Which strain along [100] under uniaxial stress gives Zr6CN5 (P2/m) the wanted volume per atom

r2SCAN calculations in VASP 6.6.1 are used to find the strain along [100] under uniaxial stress that gives Zr6CN5 (P2/m) a volume per atom of 12.394 Å³. A result within 0.010 Å³ counts as a match. No setting other than 0, +1.2, +2.4 and +3.6 % is open for a run.

The first run, at 0 %, gives 12.242 Å³.

A value that is too low calls for a change of setting. It is known that stretching a crystal usually gives it more volume. This points to +2.4 %. With +2.4 %, the value is 12.393 Å³. The search ends here, after two runs. The result is within the tolerance.